The target is a volume per atom of 26.12 Å³ ± 0.06 Å³ for Si4GeSn3 (P3m1). The required biaxial strain in the (0001) plane is found from PBEsol runs in VASP 6.6.1. The accessible settings are restricted to -1.6, -0.8, 0, +0.8 and +1.6 %.

We begin at 0 % and obtain 25.46 Å³. With the value too low, the next step follows from physics: stretching a crystal usually gives it more volume. Hence +0.8 %, giving 25.78 Å³. The last two results, joined by a straight line, meet the target near +1.65 %. At +1.6 %, the closest available setting, the value is 26.11 Å³. This satisfies the tolerance, and the search is complete after three runs.